Dependence of the strain normal to the plane of ZrHf4N5 (I4/m) on biaxial strain in the (001) plane

The biaxial strain in the (001) plane at which the strain normal to the plane of ZrHf4N5 (I4/m) reaches −0.329 %, within 0.060 %, is sought by calculations with PET-OMAD-S in UPET. Only the settings -1.6, -0.8, +0.8 and +1.6 % are available for runs.

A first run is made at +1.6 % and gives −0.573 %. Because a crystal that is stretched in a plane usually gets thinner across it, and the value so far is too low, the search was moved to −0.8 %. A value of 0.298 % was found. From a straight line through the two most recent results, the target is expected near +0.93 %. At +0.8 %, the closest available setting, −0.301 % is obtained. This lies within the tolerance of the target, and the search is stopped here.

All runs are reported below in the sequence in which they were performed.

```
strain (%)  normal strain (%)
1.6                    −0.573
−0.8                    0.298
0.8                    −0.301
```